At which strain along [010] under uniaxial stress does the mean nearest-neighbour distance of WMo3 (Cmmm) reach 2.7347 Å, within 0.0030 Å? We answer this with r2SCAN calculations in VASP. The accessible settings are restricted to -4.5, -3, -1.5 and 0 %.

The run at −4.5 % returns 2.6693 Å. The current value is too low, and stretching a crystal usually moves its atoms apart. The search therefore moves to −3 %, with 2.6917 Å.

The last two results, joined by a straight line, meet the target near −0.1 %. At 0 %, the closest available setting, the value is 2.7331 Å. With this result within tolerance, the search for 2.7347 Å ends.

All runs described above are listed below in the order performed.

```
strain (%)  mean nearest-neighbour distance (Å)
−4.5                                     2.6693
−3                                       2.6917
0                                        2.7331
```